# Selection of a crystal with a given band gap from crystals of space group Pmm2 that contain chlorine

For 8 crystals of space group Pmm2 that contain chlorine, the band gap is computed one by one with PBE using GPAW 26.7.0, until a value of 1.9 eV within 0.1 eV is found. Earlier calculations have given the volume per atom for every candidate. These values are collected below.

```
candidate	volume per atom (Å³)
Cu2Ag2BrCl3	20.319
TiHClO	12.998
Cs2Pb2I3Cl3	45.170
Na2Ag2BrCl3	23.547
CdHgPCl	29.375
GeHClO	16.080
ZrHClO	14.274
HfHClO	14.510
```

Earlier results for crystals of space group Pmm2 that contain chlorine show that a larger volume per atom mostly goes with a larger band gap. This is used to guide the choice of candidates.

The first crystal calculated is Cu2Ag2BrCl3, with a band gap of 0.0 eV. Since the result is too low, a larger volume per atom is required. The candidate Cs2Pb2I3Cl3 (45.170 Å³) gives 1.9 eV. The crystal looked for is thus identified, its result matching the target of 1.9 eV.